In search of the right biaxial strain in the (001) plane: the effective hole mass of GaInSeS (Pmn2_1)

At which biaxial strain in the (001) plane does the effective hole mass of GaInSeS (Pmn2_1) reach 0.684 mₑ, within 0.007 mₑ? Calculations with GLLB-SC in GPAW are used to answer this question. Relaxation of the crystal structures preceded these calculations and was carried out with r2SCAN. Calculations are available only at the following settings: -2, -1, 0 and +1 %.

The first run, at 0 %, gives 0.797 mₑ. Too high, then, though one run cannot tell which way to adjust. A second run at +1 % produces 0.832 mₑ. The step took the value further from the target, so -2 %, on the opposite side, is tried next. It returns 0.686 mₑ. This meets the target within the tolerance, and three runs were needed in all.